# Target change in volume per atom among point defects in crystals that contain scandium

Among 10 point defects in crystals that contain scandium, one with a change in volume per atom of 5.200 %, within 0.300 %, is sought. Candidates are calculated one at a time with PBE in GPAW.

For each candidate, the distance to the site's neighbours from earlier calculations is as follows.

```
candidate,crystal structure,defect,mean distance to neighbours (Å)
YSc2InN4,I-4m2,"Sn-doped, cell of 32 atoms",2.346
Na2LiSc3S6,P2/m,"Sb-doped, cell of 24 atoms",2.765
ScSnSe2I,I-4m2,"Al-doped, cell of 25 atoms",2.780
Sc3PO7,R3m,14.3% F,1.727
ScAl2,cubic Laves,25% Hf,3.157
ScPt3,Cu3Au type,16.7% Li,2.821
ScTaSi2O8,I-4m2,25% Al,1.759
CuScO2,P6_3/mmc,25% P,2.151
ScInCu2O4,P-3m1,12.5% Zn,1.918
ScAl3N4,Pm-3m,"S-doped, cell of 32 atoms",2.330
```

Among point defects in crystals that contain scandium, those with a larger distance to the site's neighbours have mostly had a smaller change in volume per atom in earlier results, and the choice of candidates follows this.

Starting with Sb-doped Na2LiSc3S6 gives 2.597 %. The result is too low, so Sn-doped YSc2InN4 follows, with a smaller distance to the site's neighbours of 2.346 Å. It yields 0.301 %. Sn-doped YSc2InN4 moved the result away from the target, so the distance to the site's neighbours is not the only factor. The search continues. Since the value is too low, the search moves to a smaller distance to the site's neighbours: Sc3PO7 with 14.3% F (1.727 Å), giving 5.278 %. The result is within the tolerance, and this crystal is the one sought.